The question is at which share of Cl replaced by Br the band gap of SbAsI3Cl3 (single layer) reaches 2.990 eV, within 0.010 eV. I answered it with MS2 calculations in VASP. The atomic positions and cells were relaxed with r2SCAN first, and the calculations here were run on those structures. Only 0, 33.3, 50, 83.3 and 100 % are available as settings for the runs, so intermediate values can't be checked directly.

I started at 50 % and got 3.098 eV. The value is above the target, but a single run doesn't show the direction. A second run at 83.3 % gives 3.018 eV. Going by a straight line through the previous two points, the target should be near 95 %. At 100 %, the nearest setting on offer, the result is 2.985 eV. This one is inside the tolerance, which ends the search.